The question here is which biaxial strain in the (0001) plane brings the density of In4Sb2AsP (R3m) to 5.48 g/cm³, with a tolerance of 0.01 g/cm³. The runs were done with PET-MAD-S 1.6 in UPET. Only the settings -1.5, -1, -0.5 and 0 % are available for runs.

We start at 0 % and obtain 5.44 g/cm³. The current result is too low. We know that stretching a crystal usually lowers its density, so we move to -1 %, and the value there is 5.52 g/cm³. A straight line through the last two runs reaches the target at about -0.50 %. The nearest available setting is -0.5 %, which gives 5.48 g/cm³. The result lies within the tolerance, and the search is done after three runs.